Matching a target mean nearest-neighbour distance within crystals that contain oxygen

Among 13 crystals that contain oxygen, I want one whose mean nearest-neighbour distance is 1.8617 Å, within 0.0200 Å. I run BLYP in SIESTA, one candidate after another. The table gives the known mean atomic mass of every candidate.

```
candidate,structure,mean atomic mass (u)
TiVO4,Cmmm,27.1
HfTiO4,P-4m2,48.4
LiNbO3,R3c,29.6
Si2SnO6,C222,30.1
Li3AsO4,Pmn2_1,20.0
BaSrTi2O6,I4mm,41.7
LaGa2BiO6,R3,58.3
HfO2,Pca2_1,70.2
TiHClO,Pmm2,25.1
Ca2LaNbO6,P4/mmm,40.8
Mn3CrO6,R3,31.3
AgNbO3,R3c,49.8
HfGeO3,cubic perovskite,59.8
```

I rely on a trend seen in earlier results for crystals that contain oxygen: a higher mean atomic mass usually means a larger mean nearest-neighbour distance.

AgNbO3 comes first. It gives 2.0379 Å.

Too high. Moving to a lower mean atomic mass, the next choice is Mn3CrO6 (31.3 u), which yields 1.9677 Å.

That is above the target. Next is Li3AsO4, with a lower mean atomic mass of 20.0 u. Result: 1.8482 Å.

This crystal meets the target. Done after three runs.